**Selection of a crystal with a chosen volume per atom from crystals of space group Pnma**

This search runs through 11 crystals of space group Pnma to find a volume per atom of 11.65 Å³, allowing 0.20 Å³. Calculations with SevenNet-0 in SevenNet 0.13.0 are done for one crystal at a time.

Known values of mean atomic mass for the candidates are listed below.

```
candidate  mean atomic mass (u)
CoSi                         44
CrP                          41
RhGe                         88
Pd2Si                        80
YNi                          74
In2SiO5                      42
Nb2P5                        49
PdGe                         90
Ga2SiO5                      31
Al2SiO5                      20
NaTaO3                       50
```

In earlier results for crystals of space group Pnma, the mean atomic mass and the volume per atom mostly rise together: a higher mean atomic mass comes with a larger volume per atom. The search uses this. Starting with RhGe, the result is 15.45 Å³. A value above the target calls for a lower mean atomic mass. The choice is NaTaO3, whose mean atomic mass is 50 u, and its result is 12.15 Å³. Joining the last two results by a straight line gives a mean atomic mass of about 44 u for the target. CoSi, whose mean atomic mass is 44 u, is the nearest remaining choice and gives 11.78 Å³. The result matches the target of 11.65 Å³ within the tolerance. This crystal is the one looked for.